The question addressed here is at which strain along [0001] under uniaxial stress the effective hole mass of AlGaIn2N4 (P3m1) equals 0.330 mₑ to within 0.005 mₑ. Calculations with PBEsol in VASP are used to answer it. The available runs are restricted to the settings -2.4, -1.2, 0 and +1.2 %.

The initial run is made at 0 % and gives 0.267 mₑ.

The value is too low, but one run alone does not indicate the direction of change, so a second run follows at -1.2 %, giving 0.300 mₑ.

From the last two runs, a linear estimate puts the target at approximately -2.3 %. The next run is therefore at -2.4 %, the nearest setting available, and gives 0.332 mₑ.

This meets the target within the tolerance, and the search is concluded.